The task is to find the shear strain ε_xz at which ZnSiP2 (chalcopyrite) has a band gap of 1.02 eV, to within 0.01 eV, using calculations with PBEsol in the unnamed plane-wave code. For this task, the runs have been set up at 0, +0.4, +0.8, +1.2, +1.6 and +2 % and at no other settings.

We begin with a run at +1.6 %, which gives 1.06 eV. This is too high, and from a single run we cannot tell which way to go, so we make a second run at +0.4 %. It gives 1.15 eV. A straight line through the last two runs reaches the target at about +2.13 %. The nearest available setting is +2 %, and it gives 1.01 eV. The value 1.01 eV at +2 % meets the target, so we stop here, having made three runs.